Target: a mean nearest-neighbour distance of 2.7103 Å for Sr6SiGeO2 (Pmma), within 0.0020 Å. The biaxial strain in the (001) plane is varied in PBE runs with GPAW. Runs are possible only at 0, +0.8, +1.6 and +2.4 %.

A first run at 0 % yields 2.6894 Å. Because stretching a crystal usually moves its atoms apart, a value that is too low points to +0.8 % as the next setting. It gives 2.6972 Å.

A straight line through the last two runs reaches the target at about +2.14 %. The nearest available setting, +2.4 %, gives 2.7134 Å. Since the results at +0.8 % and +2.4 % bracket the target, +1.6 % is tried next and gives 2.7052 Å. The search ends without a match. Of +1.6 % and +2.4 %, whose results enclose the target 2.7103 Å, +2.4 % is closer with 2.7134 Å, but still outside tolerance. A linear estimate places the target at about +2.10 %.

The table lists every run from this page in the order it was made.

| strain (%) | mean nearest-neighbour distance (Å) |
|---|---|
| 0 | 2.6894 |
| 0.8 | 2.6972 |
| 2.4 | 2.7134 |
| 1.6 | 2.7052 |